Finding the biaxial strain in the (001) plane that gives FeCuTeSe (Pmm2) a chosen mean nearest-neighbour distance

Our task is to find the biaxial strain in the (001) plane that brings the mean nearest-neighbour distance of FeCuTeSe (Pmm2) to 2.4631 Å, within 0.0005 Å. Each trial is a calculation with rev-vdW-DF2, run in VASP. The available settings are limited to -1.6, -0.8, 0, +0.8 and +1.6 %. Other settings cannot be computed.

At 0 %, the starting point, the value comes out as 2.4604 Å. Here the result is too low. Since stretching a crystal usually moves its atoms apart, we can tell where to look rather than guess. The next run uses +1.6 %, and it yields 2.4656 Å. Following the straight line through the last two runs leads to about +0.83 %. So the next run is at +0.8 %, which yields 2.4628 Å. The result lies within the tolerance, so no further runs are needed.